At which biaxial strain in the (10-10) plane does the minimum direct gap of SiC (wurtzite) reach 4.448 eV, within 0.007 eV? This is determined by calculations with r2SCAN in GPAW 26.7.0. Relaxation of the structures had been done with PBEsol in advance. Only the settings -2.25, -1.5, -0.75 and 0 % are available for calculation.

At 0 %, 4.495 eV is obtained. With the first value too high and the first setting already at the edge of the range, all remaining candidates lie on one side. The run at -0.75 % followed, giving 4.461 eV. Since the last step fell short, the setting is moved on to -1.5 %, which gives 4.425 eV. No available setting reaches 4.448 eV within the tolerance. The target falls between the results at -1.5 % and -0.75 %, two neighbouring settings. Of these, -0.75 % is closer, with 4.461 eV. A linear estimate between the two results places the target at about -1.02 %.